# How the strain along [001] under uniaxial stress controls the density of Ba2ZrTiO6 (Fm-3m)

In this exercise we ask at which strain along [001] under uniaxial stress the density of Ba2ZrTiO6 (Fm-3m) reaches 6.24 g/cm³, within 0.01 g/cm³. We answer the question with PBEsol calculations in Quantum ESPRESSO. The calculations in this exercise can only be run at the following settings: -3.6, -2.4, -1.2 and 0 %.

As a starting point we take -3.6 %, and the result is 6.36 g/cm³. Our current result is too high, and we know that stretching a crystal usually lowers its density. This tells us which side of the range to search, and the next run, with -2.4 %, gives 6.32 g/cm³. A linear estimate from the last two runs puts the target at roughly 0.0 %. The nearest setting available is 0 %, which gives 6.24 g/cm³. Since the value now falls within the tolerance, no further runs are needed, and the search finishes after three runs.